### Finding the pressure at which Mo5SiB2 (I4/mcm) reaches a target density

The question is at which pressure the density of Mo5SiB2 (I4/mcm) reaches 8.80 g/cm³, within 0.02 g/cm³. This can be answered with calculations using PET-MAD-S 1.6 in UPET 0.3.1. Only the following settings can be run: 0, 2.5, 5, 7.5 and 10 GPa.

A first run at 10 GPa comes out at 9.07 g/cm³. The value so far is too high. Since pressure raises the density, the next setting to try is 7.5 GPa, which gives 8.99 g/cm³. Fitting a straight line to the last two runs gives roughly 1.6 GPa. Taking the nearest available setting, 2.5 GPa, the result is 8.80 g/cm³. This is within tolerance. The answer is 2.5 GPa, with 8.80 g/cm³ against the target of 8.80 g/cm³, found in three runs.